To find a crystal among 16 crystals of four elements whose elastic constant C11 is 79 GPa, within 6 GPa, we run GFN1-xTB calculations in tblite for one candidate at a time.

Earlier calculations give the volume per atom for every candidate, as listed in the following table.

\begin{tabular}{lr}
\hline
candidate & volume per atom (Å³) \\
\hline
NbWMo2S8 (P-6m2) & 17.160 \\
Al3In3AsP5 (P3m1) & 23.851 \\
MgGa4CdO8 (R3m) & 11.355 \\
ScIn6BN8 (P-42m) & 13.971 \\
Al6As3P2N (P31m) & 19.614 \\
TaW2MoS8 (P-6m2) & 17.141 \\
AlGa4As4N (R3m) & 21.253 \\
Al2GaIn4P7 (R3m) & 24.293 \\
Si4GePbN8 (I-4) & 11.649 \\
AlGa3TlAs5 (R3m) & 25.415 \\
AlGa4SbAs4 (R3m) & 24.542 \\
GaInAsP (P-4m2) & 24.530 \\
AlB3AsP3 (P3m1) & 14.477 \\
Si5Ge3SnC3 (P3m1) & 17.114 \\
NbW2MoS8 (P3m1) & 17.005 \\
Al4AsP2N (R3m) & 19.268 \\
\hline
\end{tabular}

Earlier results for crystals of four elements show that those with a larger volume per atom mostly have a lower elastic constant C11. This guides the choice of the next candidate. Starting with Al3In3AsP5, we obtain 103 GPa. The value lies above the target, so the next candidate should have a larger volume per atom. We choose AlGa3TlAs5 (25.415 Å³) and obtain 83 GPa. This is the crystal that was sought, so the search ends here.